This section determines the biaxial strain in the (111) plane that gives Ba2HfTiO6 (Fm-3m) a minimum direct gap of 2.319 eV, within 0.008 eV, from PBE calculations in CP2K 2026.2. The crystal structures come from a prior relaxation with PBEsol. The available settings are limited to 0, +0.5, +1 and +1.5 %.

The first run, at 0 %, gives 2.423 eV. Since the first run starts from the edge of the range and gives too high a value, the search can only move one way. The run with +1 % follows and gives 2.318 eV. The search therefore ends after two runs, since the result falls within the tolerance. By interpolation, the value would equal 2.319 eV at approximately +0.990 %.